# Screening crystals of two elements by minimum direct gap

Task: find, among 10 crystals of two elements, a crystal whose minimum direct gap is 1.84 eV (tolerance 0.10 eV). Method: r2SCAN+rVV10, program: VASP, one candidate per run. The geometries come from an earlier relaxation with PBEsol.

The mean atomic mass is already known for each candidate and is listed below.

```
candidate,structure,mean atomic mass (u)
ZnTe,zinc blende,96
Rb2Se,antifluorite,83
CdF2,fluorite,50
TiO2,P4_2/mnm,27
TiO2,fluorite,27
WO3,P-42_1m,58
Ta2O5,I4/mmm,63
SnO2,Pbcn,50
SiO2,C222_1,20
ZrO2,fluorite,41
```

Within crystals of two elements, earlier results show that candidates with a higher mean atomic mass mostly have a smaller minimum direct gap. The next candidate is chosen accordingly.

CdF2 is calculated first and gives 4.19 eV. The value is above the target. The next candidate, Rb2Se, has a higher mean atomic mass of 83 u and yields 2.50 eV. Fitting a straight line to the last two results gives a mean atomic mass of roughly 96 u. Of those left, ZnTe (96 u) is nearest, and its value is 1.89 eV. The tolerance is met, and the search ends with this crystal.